# Matching a given volume per atom among crystals that contain antimony

This section searches 12 crystals that contain antimony for one whose volume per atom is 29.38 Å³, within 0.60 Å³. Each candidate is calculated separately with PBEsol in SIESTA 5.4.2. The mean atomic mass of each candidate is already known and is listed below.

| candidate | mean atomic mass (u) |
|---|---|
| AgSb (NiAs type) | 114.8 |
| GaIn5SbAs4P (Pm) | 91.4 |
| CaZn2SbN (Pmmm) | 61.3 |
| MgNiSb (half-Heusler) | 68.3 |
| Mn6AlBSb (P-6) | 54.4 |
| Al2SbCl (R-3m) | 52.8 |
| Zn3Sb2 (Pn-3m) | 87.9 |
| Cu2AgSb (F-43m) | 89.2 |
| In2SbP (C222) | 95.6 |
| Ge2Sb2Te4Se (Cm) | 108.7 |
| Ba2AlSbO6 (P4/mmm) | 51.9 |
| BiSbSeO2 (Cmmm) | 88.3 |

Previous results for crystals that contain antimony show mean atomic mass and volume per atom rising together in most cases, those with a higher mean atomic mass having a larger volume per atom. This was used to direct the search. Zn3Sb2 is calculated first and gives 24.05 Å³. The value falls short of the target. The next candidate therefore has a higher mean atomic mass: Ge2Sb2Te4Se, at 108.7 u, which gives 29.32 Å³. As the result lies within the tolerance, the search ended with this crystal.